Here we search among 10 crystals that contain beryllium for one with an elastic constant C13 of 138.1 GPa, within 4.0 GPa. Each candidate is calculated in turn with PBE in the unnamed code. The following table summarises what earlier calculations tell us about the formation energy of each candidate.

```
candidate            formation energy (eV/atom)
CaBe3O4 (I-42m)                          −2.501
MgBe3O4 (I-42m)                          −2.607
Be3HgO4 (I-42m)                          −1.838
ZnBe2Cd3Se5S (P3m1)                      −0.598
YNbBe2Si2 (P-3m1)                        −0.560
ZnBe3Te3S (R3m)                          −0.459
TaBe12 (I4/mmm)                          −0.140
ZrHfBe10 (P6/mmm)                        −0.237
Be3PbO4 (P-62c)                          −2.231
Be3CdO4 (I-42m)                          −2.088
```

To choose the next candidate, we rely on a trend seen in earlier results for crystals that contain beryllium: a higher formation energy mostly comes with a lower elastic constant C13.

Our first choice is ZnBe3Te3S. Its elastic constant C13 is 28.9 GPa. Since this falls short, the next candidate should have a lower formation energy. We take CaBe3O4, with −2.501 eV/atom, and get 131.0 GPa. That is too low, so next comes a crystal with a lower formation energy: MgBe3O4, whose formation energy is −2.607 eV/atom. It gives 140.7 GPa. The result for MgBe3O4, 140.7 GPa, is close enough to 138.1 GPa. It took three runs.